Calculations with PET-OMAD-S in UPET are used to find a pressure for NbAl2 (I4/mmm). At that setting, the volume per atom should equal 15.83 Å³ within 0.05 Å³. Calculations are available only at the following settings: 0, 3, 6 and 9 GPa.

The search starts at 0 GPa, which gives 16.17 Å³.

The current value is too high. We recall that pressure lowers the volume per atom. This points to 3 GPa as the next setting, and the calculation gives 15.81 Å³.

The target of 15.83 Å³ is thus met. The search required two runs.

By interpolation, the setting for exactly 15.83 Å³ is about 2.83 GPa.